The question is which of 15 crystals of space group P6/mmm has a longitudinal speed of sound of 2.537 km/s, within 0.200 km/s. The longitudinal speed of sound is calculated with PET-OMat-S in UPET, one candidate at a time.

The candidates and their volume per atom, as known from earlier calculations, are set out below.

```
candidate,volume per atom (Å³)
ThAg2,23.229
CaLi9Co2,17.679
WO3,15.653
YPt4B,16.383
ThRu3Si2,16.567
BaLi2,37.559
ZrB2,10.298
GdPt5,18.469
LaYAl4Rh6,17.380
LaRh5,17.632
LuCo5,13.361
LaCu3Pt2,17.158
LaNi3Sn2,18.699
ThCo2,17.860
ThV2H2,12.994
```

Earlier results for crystals of space group P6/mmm show that those with a larger volume per atom mostly have a lower longitudinal speed of sound, and this trend guided the choice. For ThAg2, the first crystal calculated, the longitudinal speed of sound is 3.372 km/s. As the value is above the target, BaLi2 is chosen next for its larger volume per atom of 37.559 Å³, and it gives 2.643 km/s. This crystal is therefore the one that was sought, and the search ended there.